## Among crystals that contain zinc, a crystal with the right phonon-limited electron mobility at 300 K

Calculations with r2SCAN in VASP 6.6.1, one candidate at a time, are used to find which of 12 crystals that contain zinc has a phonon-limited electron mobility at 300 K of 1217 cm²/(V s), allowing 40 cm²/(V s). For the mobility, the bands were fitted to HSE06 in VASP, and the electron–phonon couplings come from a GGA in Quantum ESPRESSO. Earlier calculations already provide the effective electron mass of each candidate, listed in the table below.

```
candidate,structure,electron mass (mₑ)
MgZnO2,Pmmn,0.295
ZnO,wurtzite,0.188
Zn2TeSe,P3m1,0.132
MgZnSe2,R3m,0.158
ZnTe,zinc blende,0.112
ZnBeS2,I-42d,0.392
ZnAlAsSe,R3m,0.143
ZnS,zinc blende,0.196
ZnTe,wurtzite,0.115
ZnS,wurtzite,0.199
MgZn2SeS2,I-4m2,0.197
ZnMoN2,P6_3/mmc,0.525
```

Past results for crystals that contain zinc suggest that a larger effective electron mass mostly comes with a lower phonon-limited electron mobility at 300 K. The search leans on that tendency when picking candidates.

1. The first candidate is MgZn2SeS2, and its phonon-limited electron mobility at 300 K comes out at 377 cm²/(V s).
2. That is too low, so the next candidate should have a smaller effective electron mass: ZnTe (zinc blende), with 0.112 mₑ. It gives 1230 cm²/(V s).

That falls inside the tolerance, so this is the crystal the search set out to find.